This search looked for the number of layers that brought the ionisation energy of GeBiTe3 (P-31m) to 5.25 eV, with a tolerance of 0.02 eV, using HSE06+D3(BJ) in the unnamed code. These calculations started from structures that had already been relaxed with r2SCAN+D3(BJ). The set of settings at which runs could be made was restricted to 1, 2, 3 and 4 layers.

The search began at 3 layers, which gave 5.30 eV. Being too high, the first result alone did not indicate which way to move. A second run at 2 layers gave 5.40 eV. As the result had moved away from the target, the direction was reversed and 4 layers was tried. It gave 5.26 eV. The result lay close enough to the target of 5.25 eV, so the search stopped here.

For reference, the runs described above are listed below in the order in which they were made.

<table>
<tr><th>layers</th><th>ionisation energy (eV)</th></tr>
<tr><td>3</td><td>5.30</td></tr>
<tr><td>2</td><td>5.40</td></tr>
<tr><td>4</td><td>5.26</td></tr>
</table>